## Target band gap for Mo2TeSe3 (P3m1) through adjustment of the biaxial strain in the (0001) plane

The question here is at which biaxial strain in the (0001) plane the band gap of Mo2TeSe3 (P3m1) reaches 0.587 eV, within 0.009 eV. We answer it with LDA calculations in FLEUR. The crystal structures had been relaxed with PBE+D3(BJ) before these calculations. Keep in mind that calculations can be run only at -2.4, -1.2, 0, +1.2 and +2.4 %, so the answer has to be one of these settings.

The first run, at -2.4 %, gives 0.612 eV. Because the first run already sat at the end of the range and came out too high, every remaining setting lies on one side of it. We therefore continued with 0 % and obtained 0.529 eV. Following a straight line through the last two runs leads to roughly -1.7 %. The closest available setting, -1.2 %, yields 0.566 eV. Neither -2.4 % nor -1.2 % gives a result within the tolerance, although the target of 0.587 eV lies between them and they are adjacent among the available settings. The closer of the two is -1.2 %, with 0.566 eV. Drawing a straight line between their results gives an estimate of about -1.7 % for the target.